Runs with PBEsol in VASP search for the biaxial strain in the (001) plane that brings the in-plane stress of MgZnO2 (Pmn2_1) to -0.6 GPa, within 0.1 GPa. At -1, -0.5, +0.5 and +1 % a run is possible, and at no other setting.

Run one: +0.5 %, giving 0.6 GPa.
The value so far is too high. Since more stretching needs more tensile stress, the next setting is -0.5 %. It gives -0.6 GPa.
Here the search ends, since the result is within the tolerance.